There are 14 crystals of space group I4/mmm to choose from. We want one whose elastic constant C12 is 102.8 GPa, within 4.0 GPa, and we calculate one candidate at a time with PBE in the unnamed code. We start from values found in earlier calculations. The following table gives the mean nearest-neighbour distance for each candidate.

```
candidate	mean nearest-neighbour distance (Å)
Ba4TaNbAl2O12	2.146
Sr4TaNbAl2O12	2.100
Y2InPb5	3.420
CuAgSn	2.743
Cs2RbCl3	3.419
Co2Au	2.506
Sn	3.337
Sc4InN5	2.239
Al2Co	2.508
Cs2RbI3	3.819
Sc3In2N5	2.249
Cs2RbF3	2.917
YScSi	2.927
Cs2RbBr3	3.581
```

We can make use of earlier results for crystals of space group I4/mmm. In those, the mean nearest-neighbour distance and the elastic constant C12 mostly move in opposite directions, so a larger mean nearest-neighbour distance points to a lower elastic constant C12.

The first candidate is YScSi, which gives 52.9 GPa.

That is too low, so next we pick a crystal with a smaller mean nearest-neighbour distance: Sc4InN5, at 2.239 Å. It gives 72.3 GPa.

We are below the target, so the next crystal should have a smaller mean nearest-neighbour distance. Sr4TaNbAl2O12 fits, with 2.100 Å, and gives 100.6 GPa.

That value is near enough to the target, and we stop here with this crystal.